**Finding the pressure that gives TiCu (WC type) a chosen lattice parameter a**

My aim was to find the pressure for which the lattice parameter a of TiCu (WC type) comes to 2.681 Å with an accuracy of 0.002 Å. I did this with r2SCAN in GPAW. I could only run the calculations at 0, 1.5, 3 and 4.5 GPa.

My first run, at 0 GPa, gave 2.694 Å. The value so far was too high. Since pressure usually shortens the lattice parameters, I moved to 3 GPa, which gave 2.667 Å. Using the last two runs for a linear estimate, I expected the target at roughly 1.4 GPa. At 1.5 GPa, the closest setting I had, the result was 2.680 Å. The result is within the tolerance, which ended the search after three runs.